Tuning the mean nearest-neighbour distance of Si3Ge5Sn2 (Imm2) by strain along [010] under uniaxial stress

Using GPAW and PBEsol, a series of runs was performed on Si3Ge5Sn2 (Imm2) to locate the strain along [010] under uniaxial stress at which its mean nearest-neighbour distance equals 2.4674 Å within 0.0010 Å. The available settings are limited to -1.5, 0, +1.5 and +3 %.

Starting at 0 %, the calculation returns 2.4496 Å. The result up to this point is too low. Given that stretching a crystal usually moves its atoms apart, the setting +3 % is taken next, and it gives 2.4679 Å. The tolerance is satisfied with this run, which concludes the search after two runs.